Tuning the volume per atom of Y3ScCu4 (Im-3m) by biaxial strain in the (001) plane

Which biaxial strain in the (001) plane gives Y3ScCu4 (Im-3m) a volume per atom of 19.5 Å³, within 0.1 Å³? This is determined with PET-MAD-S 1.6 in UPET 0.3.1. Runs are possible only at the following settings: -3, -1.5, 0, +1.5 and +3 %.

First run at 0 %: 19.9 Å³. The value so far is too high. Since stretching a crystal usually gives it more volume, the next run uses -3 %, which gives 19.2 Å³.

A linear estimate through the last two results gives about -1.7 %. Nearest available is -1.5 %: 19.5 Å³. That is close enough to the target, so the search stops here.